## Screening crystals that contain germanium for a chosen band gap

This part of the report searches 10 crystals that contain germanium for one with a band gap of 2.4 eV, within 0.1 eV, and the band gap of each candidate is calculated in turn with PBEsol in ABINIT.

Earlier calculations provide the volume per atom of all the candidates, and these values are collected in the following table.

```
candidate,volume per atom (Å³)
SiGePb2O8 (Cmm2),11.18
MgGeP2 (I-42d),21.98
Ni5GeAs (P4/mmm),11.81
SiGe2SnO8 (P-1),9.65
Mg2TiGeO6 (R3),9.94
MgGeN2 (R-3m),9.48
NbGe (P2_13),16.59
SiGeO4 (Pnc2),8.43
WGeO4 (I4_1md),10.83
ScNiGe (P-62m),14.98
```

The choice of candidates was guided by earlier results for crystals that contain germanium, which show that those with a larger volume per atom mostly have a smaller band gap.

The first candidate is SiGe2SnO8, whose band gap comes out as 1.8 eV. The value is below the target, so the search moves to a candidate with a smaller volume per atom. This is SiGeO4, whose volume per atom is 8.43 Å³, and it gives 3.4 eV. From a linear estimate based on the last two results, the target lies at a volume per atom of about 9.19 Å³. I therefore chose MgGeN2, the nearest remaining candidate with 9.48 Å³, which gives 2.4 eV. Since this result lies within the tolerance, this crystal is the one being looked for, and the search was complete after three runs.